The strain along [0001] under uniaxial stress at which the volume per atom of Mg2Zn3O5 (R3m) reaches 12.101 Å³, within 0.009 Å³, was determined from PBE calculations performed with Quantum ESPRESSO. The search is limited to the values -3, -2, -1 and 0 %, at which calculations can be performed.

A value of 12.268 Å³ resulted from the initial run at 0 %. The value obtained so far was too high. Since stretching a crystal usually gives it more volume, the search moved to -2 %, which gave 12.156 Å³. A linear estimate from the previous two runs suggests -3.0 %. Accordingly, -3 % was chosen as the nearest available setting, yielding 12.096 Å³. Agreement within the tolerance was thereby reached after three runs, and the search was ended.

The table below gives all of the preceding runs, arranged in the order of their execution.

```json
[
  {"strain (%)": 0, "volume per atom (Å³)": 12.268},
  {"strain (%)": -2, "volume per atom (Å³)": 12.156},
  {"strain (%)": -3, "volume per atom (Å³)": 12.096}
]
```